The search covers 9 sheets that contain sulfur, with an effective hole mass of 1.202 mₑ, within 0.040 mₑ, as the aim. One candidate at a time is calculated with rev-vdW-DF2 in CP2K.

The table below lists the band gap of every candidate, taken from earlier calculations.

```
candidate,form,band gap (eV)
ZrHf3Se5S3,single layer,0.54
WS2,2 layers,1.42
ZrHf3Se6S2,single layer,0.55
W2MoSe3S3,2 layers,1.30
Ge2SeS,2 layers,1.24
Sn2Se3S,2 layers,0.61
ZrHf3SeS7,single layer,0.97
WMoSe3S,2 layers,1.15
GeS,single layer,1.70
```

Among sheets that contain sulfur, a larger band gap has mostly come with a larger effective hole mass in earlier results, which guides the selection. The calculation for Sn2Se3S, taken first, yields 0.417 mₑ. This result is too low, so a crystal with a larger band gap is taken next: W2MoSe3S3, with a band gap of 1.30 eV. It gives 1.211 mₑ. With this value inside the tolerance, the search is complete after two runs.